## Determination of the biaxial strain in the (0001) plane that yields a prescribed mean nearest-neighbour distance in La2O3 (P-3m1)

Calculations with PBE in CP2K 2026.2 are used to find the biaxial strain in the (0001) plane for which La2O3 (P-3m1) attains a mean nearest-neighbour distance of 2.417 Å, to within 0.002 Å. The settings considered here are restricted to -2.4, -1.6, -0.8 and 0 %.

At 0 %, a value of 2.454 Å is obtained. It is known that stretching a crystal usually moves its atoms apart. With the current value too high, the calculation was therefore repeated at -1.6 %, which yielded 2.429 Å. From a straight line through the two most recent results, the target is expected at about -2.37 %. The run is made at -2.4 %, the nearest available setting, and gives 2.417 Å. The result is therefore sufficiently close to the target of 2.417 Å, and no further runs were needed.

The following table gathers every run reported here, in order of execution.

```
strain (%)  mean nearest-neighbour distance (Å)
0                                         2.454
-1.6                                      2.429
-2.4                                      2.417
```